Finding the biaxial strain in the (111) plane that gives AlN (rock salt) a target minimum direct gap

For AlN (rock salt), we search for the biaxial strain in the (111) plane that gives a minimum direct gap of 6.12 eV within 0.05 eV, using PBE in FLEUR. Before these calculations, we relax all crystal structures with r2SCAN. Runs exist only at the following settings: -1.6, -0.8, 0, +0.8 and +1.6 %.

We start at +0.8 % and obtain 5.49 eV. Since the value is too low and one run gives no direction, the next run goes to +1.6 %. It returns 5.19 eV. Drawing a straight line through the last two results, we expect the target at about -0.88 %. The run at -0.8 %, the nearest option, yields 5.96 eV. A straight line through the last two runs reaches the target at about -1.30 %. The nearest available setting is -1.6 %, which gives 6.12 eV. The result is close enough to the target, and no further run is needed.